The volume per atom of Cs2SnPbCl6 (P4/mmm) should come to 34.36 Å³, give or take 0.10 Å³. We vary the biaxial strain in the (001) plane and compute the volume per atom with PET-MAD-S 1.6+D3(BJ) in UPET. Calculations exist for -2, -1, 0, +1 and +2 % and for no other settings.

We start at +2 %. The result is 36.11 Å³. The current value is too high, and stretching a crystal usually gives it more volume. We therefore try 0 % and get 34.96 Å³.

From the last two runs, a straight line hits the target at roughly −1.0 %. At −1 %, the closest setting, the result is 34.39 Å³. That matches 34.36 Å³ within the tolerance, and the search is done.